**Among crystals that contain gallium, a crystal with the wanted effective hole mass**

Which of 10 crystals that contain gallium has an effective hole mass of 0.39 mₑ, within 0.02 mₑ? To answer this, we run HSE06 calculations in VASP, one candidate at a time.

Each candidate's band gap is known from earlier calculations. The values are as follows.

| candidate | structure | band gap (eV) |
|---|---|---|
| Zn2GaCuS4 | I-42m | 2.61 |
| Al3Ga2InP6 | P3m1 | 1.96 |
| Al2GaCd3As3Se3 | Cm | 1.69 |
| Al3GaTe2S4 | Cm | 2.91 |
| Ga2SiSe | I-42d | 1.77 |
| GaAlAs2 | P3m1 | 1.68 |
| GaAlP2 | P3m1 | 2.34 |
| YGaO3 | cubic perovskite | 4.29 |
| GaCuS2 | I-42d | 2.20 |
| GaAlSb2 | P3m1 | 0.92 |

Earlier results show a trend for crystals that contain gallium. When their band gap is larger, their effective hole mass is mostly larger as well, so I let this guide the choice.

The first candidate is GaAlSb2, and its effective hole mass is 0.16 mₑ.

To raise the result, we look for a crystal with a larger band gap. GaAlAs2, at 1.68 eV, gives 0.23 mₑ.

With the result below the target, we turn to a larger band gap. The candidate Al3Ga2InP6 has a band gap of 1.96 eV and gives 0.39 mₑ.

The search stops here, after three runs, because this crystal meets the target closely enough.